For ScPb2PS6 (Fm-3m), the pressure is sought at which the volume per atom equals 20.9 Å³ to within 0.1 Å³. The calculations use MACE-MPA-0 in MACE. Runs can be carried out at the following settings only: 0, 2, 4 and 8 GPa.

Starting at 4 GPa, the result is 20.4 Å³. It is known that pressure lowers the volume per atom. With the current value too low, this points to 2 GPa as the next setting, which gives 20.9 Å³. This agrees with the target of 20.9 Å³ within the tolerance. The search stops.